We search among 14 crystals that contain germanium for one with a band gap of 1.16 eV within 0.10 eV, computing one candidate after the other with r2SCAN+rVV10 in VASP. Before these calculations, PBEsol relaxes the crystal structures. We start from the known mean atomic mass of all candidates:

```
candidate       structure  mean atomic mass (u)
Fe6Si3Ge2Sn          P3m1                 56.94
Mg2HfGeO6              Cm                 39.57
NiPtGe           P6_3/mmc                108.80
GeO2                Fd-3m                 34.88
Ag2GeO2              C2/c                 64.07
Si6GePb2C7           P3m1                 46.23
ZnGeO2             Pmc2_1                 42.50
Hf2SiGeO8             I-4                 48.81
RuGe2            fluorite                 82.11
Ge2SiN4            P2_1/m                 32.77
TaNb3Ge4Bi2Sb2       I4mm                117.64
Ca3GeO              Pm-3m                 41.77
SiGe4Sn                C2                 72.89
Cu2GeS3                Cc                 49.32
```

Earlier results on crystals that contain germanium guide the search. In that group, crystals whose mean atomic mass is higher mostly have a smaller band gap.

1. First we compute GeO2 and find a band gap of 3.68 eV.
2. Since the value is too high, we choose SiGe4Sn, with a higher mean atomic mass of 72.89 u, and obtain 0.65 eV.
3. A straight line through the last two results places the target at a mean atomic mass of about 66.49 u. Among the remaining candidates, Ag2GeO2 comes nearest, with 64.07 u, and gives 1.48 eV.

After three runs, the search stops short of the target of 1.16 eV. Together, the rule and the results place the mean atomic mass between 64.07 u and 72.89 u, but no untried candidate lies in that interval. Ag2GeO2 comes closest, at 1.48 eV.